We search 10 crystals of space group P-4m2 for a crystal whose volume per atom is 29.850 Å³ to within 0.800 Å³. Each candidate is calculated separately with PBEsol, using Quantum ESPRESSO. The table gives the known mean atomic mass of every candidate.

<table>
<tr><th>candidate</th><th>mean atomic mass (u)</th></tr>
<tr><td>Hg6Te5S</td><td>156</td></tr>
<tr><td>InAgS2</td><td>72</td></tr>
<tr><td>Cd6Te5S</td><td>112</td></tr>
<tr><td>Y2Ni2S3O3</td><td>44</td></tr>
<tr><td>MgZnS2</td><td>38</td></tr>
<tr><td>GePbC2</td><td>76</td></tr>
<tr><td>ZrSiSe4</td><td>73</td></tr>
<tr><td>Zn6Te5S</td><td>89</td></tr>
<tr><td>MgHgTe2</td><td>120</td></tr>
<tr><td>CdPbTe2</td><td>144</td></tr>
</table>

For crystals of space group P-4m2, earlier results suggest that the volume per atom is mostly larger where the mean atomic mass is higher. We use this as a guide.

The search begins with ZrSiSe4, for which the volume per atom is 22.214 Å³. The result is too low. Going to a higher mean atomic mass leads us to Cd6Te5S (mean atomic mass 112 u), with a result of 32.592 Å³. We next take Zn6Te5S, whose mean atomic mass of 89 u is closest to the linear estimate of 102 u from the last two results. It gives 26.334 Å³. The outcome of this search is negative. Based on the results in hand and on the rule that steered the choice of candidates, we expected the right crystal to have a mean atomic mass somewhere between 89 u and 112 u. The remaining candidates all lie outside that range, so no further run was set up. Of the crystals computed, Cd6Te5S gave the nearest value, 32.592 Å³.